Among 15 point defects in crystals that contain molybdenum, the task is to identify a crystal whose change in volume per atom equals 3.01 % within 0.20 %. Each candidate in turn is calculated with PBE+D3(BJ) in VASP. Earlier calculations provide the distance to the site's neighbours of each candidate, and the table below summarises them.

```
candidate   crystal structure                                           defect  mean distance to neighbours (Å)
WMo3Se2S6                P3m1                                          16.7% N                             1.99
VMoSe2S2                P-6m2                                           25% Cl                             2.41
VMoSe3S                  P3m1  8.33% P, −1% biaxial strain in the (0001) plane                             2.40
TaMoSeS3                 P3m1                       Nb-doped, cell of 24 atoms                             2.46
ZrNbMo2S8                P3m1                       In-doped, cell of 36 atoms                             2.65
WMoTe2Se2                Imm2                                            25% P                             2.41
MoSe2                P6_3/mmc                       In-doped, cell of 24 atoms                             2.69
TiMoS4                  P-6m2                       Hf-doped, cell of 24 atoms                             2.49
Mo2TeSe3                 P3m1                        V-doped, cell of 24 atoms                             2.57
TiMoSe2S2               P-6m2                       Br-doped, cell of 24 atoms                             2.64
Ta2Mo2TeS7                 Cm                                         7.14% As                             2.56
VW2MoS8                  Pmm2                       Al-doped, cell of 24 atoms                             2.40
Nb2WMoS8                 P3m1                                           25% Ta                             2.45
Mo4Se3S5                   Cm                                           25% Sc                             2.56
NbMo3S8                  Imm2                                          12.5% N                             2.00
```

Earlier results suggest a useful rule for point defects in crystals that contain molybdenum: where the distance to the site's neighbours is larger, the change in volume per atom is mostly larger as well. The search followed this rule in choosing candidates. Starting with VMoSe3S with 8.33% P, the calculated change in volume per atom is -1.31 %. As this is below the target, the next candidate is In-doped ZrNbMo2S8, whose distance to the site's neighbours of 2.65 Å is larger. Its calculation yields 2.33 %. This is too low, so a crystal with a larger distance to the site's neighbours is tried next: In-doped MoSe2, whose distance to the site's neighbours is 2.69 Å. It gives 2.90 %. This value meets the target within the tolerance, so this crystal is the one being looked for.